## A search among crystals that contain zirconium for a chosen maximum zone-centre phonon frequency without LO shift

Goal: a maximum zone-centre phonon frequency without LO shift of 305 cm⁻¹, to within 20 cm⁻¹. The candidates are 12 crystals that contain zirconium. vdW-DF-cx calculations in SIESTA 5.4.2 are run for one at a time. For every candidate, the mean atomic mass is known in advance:

| candidate | structure | mean atomic mass (u) |
|---|---|---|
| ZrNi2 | cubic Laves | 69.54 |
| ZrZnCu2Se4 | I-42m | 74.95 |
| ZrS2 | fluorite | 51.78 |
| ZrIn | CsCl type | 103.02 |
| ZrSe2 | fluorite | 83.06 |
| ZrPCl | P-4m2 | 52.55 |
| Zr2CN | P4/mmm | 52.12 |
| ZrGeO4 | P-4m2 | 37.98 |
| ZrO2 | fluorite | 41.07 |
| ZrNbCN | P4/mmm | 52.54 |
| ZrS2 | CdI2 type | 51.78 |
| Zr2Ni | I4/mcm | 80.38 |

For crystals that contain zirconium, earlier results help. When the mean atomic mass is higher, the maximum zone-centre phonon frequency without LO shift is mostly lower. The choice follows this trend. For ZrIn, the first candidate, the calculation gives 175 cm⁻¹. The value is below the target. Next is ZrSe2, with a lower mean atomic mass of 83.06 u. It gives 165 cm⁻¹. ZrSe2 did not follow the trend. Its result lies further from the target. Clearly mean atomic mass is only part of the picture. The search goes on. Since the result is too low, a candidate with a lower mean atomic mass was selected, namely ZrNi2 (69.54 u), which gives 305 cm⁻¹. That is close enough to 305 cm⁻¹. The search ends after three runs.